### Finding a crystal with a chosen c-axis Drude plasma energy among crystals that contain zirconium

This entry searches 13 crystals that contain zirconium for a c-axis Drude plasma energy of 2.967 eV. A deviation of 0.200 eV is accepted. Each candidate is calculated in turn with PBEsol in the unnamed code.

The table below lists one value per candidate. That value is the Fermi velocity, taken from earlier calculations.

```
candidate,mean Fermi velocity (×10⁵ m/s)
ZrHfCO (P4/mmm),7.7
ZrHfCN (P4/mmm),8.5
Zr3Sn (I4/mmm),3.2
ZrP2 (P6/mmm),7.1
Zr3In (I4/mmm),3.1
ZrWSi (P3m1),4.0
Zr2Ag (I4/mmm),4.2
ZrTaCN (P4/mmm),8.9
ZrMoN (P3m1),5.7
LaZrN2 (R-3m),7.4
ZrTaN2 (P-6m2),4.6
ZrGa3 (I4/mmm),7.3
Zr2CN (R-3m),8.2
```

For crystals that contain zirconium, the Fermi velocity and the c-axis Drude plasma energy tend to rise together. A higher Fermi velocity usually means a higher c-axis Drude plasma energy. The search uses this pattern.

Candidate one is ZrWSi. The calculated value is 3.259 eV. The value is too high. The search moves to a lower Fermi velocity. For Zr3Sn, with 3.2 ×10⁵ m/s, the result is 3.484 eV. The calculation for Zr3Sn did not bring the target closer. Clearly the Fermi velocity does not decide alone. The search continues. We need a lower value, so we choose Zr3In with its lower Fermi velocity of 3.1 ×10⁵ m/s. It gives 2.939 eV. This crystal is the one that was looked for.